**Which of the crystals of space group Pmm2 has the wanted effective electron mass**

Question: which of 11 crystals of space group Pmm2 has an effective electron mass of 0.311 mₑ, within 0.030 mₑ? Method: PBE in VASP 6.6.1, one candidate per run.

Earlier calculations provide these values of the band gap:

\begin{tabular}{lr}
\hline
candidate & band gap (eV) \\
\hline
Cd4TeSe2S & 0.325 \\
KLuTeSe & 1.803 \\
YScAlInN4 & 1.393 \\
Zr2HfSnO8 & 2.429 \\
MgHgTeSe & 0.375 \\
TaVO5 & 0.887 \\
Sc2GaInN4 & 1.571 \\
Zn4PTe2Br & 0.811 \\
LiZr2AlO6 & 2.254 \\
YScGaInN4 & 1.571 \\
ZnPbSeS & 0.558 \\
\hline
\end{tabular}

For crystals of space group Pmm2, the band gap and the effective electron mass mostly rise together. Earlier results show this. The choice of the next candidate follows it.

The first run is for TaVO5. Its effective electron mass is 2.379 mₑ.

Above the target. The search turns to Cd4TeSe2S, whose band gap is 0.325 eV, a smaller value. Its result is 0.057 mₑ.

A straight line through the last two results puts the target at a band gap of about 0.386 eV. Of the candidates left, MgHgTeSe comes nearest, with 0.375 eV. It gives 0.059 mₑ.

Below the target. The search turns to ZnPbSeS, whose band gap is 0.558 eV, a larger value. Its result is 0.327 mₑ.

The crystal meets the target. No further candidates are needed.